The aim of this search is to find the pressure at which the density of Sn2Pb3Te3Se2 (I4mm) reaches 7.57 g/cm³, within 0.06 g/cm³. Each setting is checked by a calculation with PBE in CP2K 2026.2. Runs are possible only at the following settings: 0, 2, 4 and 6 GPa.

A first calculation at 0 GPa yields 7.02 g/cm³. The value obtained so far is too low. Because pressure raises the density, the search moves to 2 GPa, which gives 7.40 g/cm³. Continuing in the same direction, which proved correct but insufficient, the run at 4 GPa yields 7.69 g/cm³. Between 2 GPa and 4 GPa, two neighbouring settings, the result crosses the target of 7.57 g/cm³, although neither run lands within the tolerance. The workflow reports 4 GPa as the closest, with 7.69 g/cm³, and notes that interpolating linearly between the two results gives about 3.2 GPa.